The task is to find the biaxial strain in the (001) plane at which Si2GeSn (Pmm2) has a mean nearest-neighbour distance of 2.4538 Å, within 0.0010 Å. The calculations are carried out with PBEsol in Quantum ESPRESSO. Calculations can only be run at the following settings: 0, +0.75, +1.5 and +2.25 %.

The first run, at +2.25 %, gives 2.4696 Å.

Our value is too high. It is known that stretching a crystal usually moves its atoms apart, so the search continues with +0.75 %. This gives 2.4542 Å.

This is within the tolerance, so the search stops here.